## Finding the pressure that gives CdF2 (fluorite) a target volume per atom

We look for the pressure at which CdF2 (fluorite) has a volume per atom of 12.263 Å³, within 0.060 Å³, using PBEsol calculations in Quantum ESPRESSO 7.5. Calculations are available only at the following settings: 0, 4, 8 and 12 GPa.

At 0 GPa, the result is 13.071 Å³. The value so far is too high. Since pressure lowers the volume per atom, the next run moves to 4 GPa, which gives 12.636 Å³. The linear estimate from the last two runs is about 7.4 GPa. We take 8 GPa, the nearest setting available, and obtain 12.272 Å³. With this value inside the tolerance, no further runs are needed.

The table below lists every run described above, in the order in which it was made.

```
pressure (GPa)  volume per atom (Å³)
0                             13.071
4                             12.636
8                             12.272
```